Target: a density of 4.51 g/cm³ (within 0.01 g/cm³) for GdB12 (Fm-3m). The strain along [110] under uniaxial stress is varied and each setting is calculated with PBEsol in VASP. The entries for this crystal cover -1, 0, +1 and +2 % and no other settings.

A first calculation at 0 % yields 4.57 g/cm³.

The current result is too high, and stretching a crystal usually lowers its density. The search therefore moves to +1 %. This gives 4.53 g/cm³.

The change was in the right direction but too small. A run further on, at +2 %, gives 4.50 g/cm³.

The result lies within the tolerance, and the search stops here.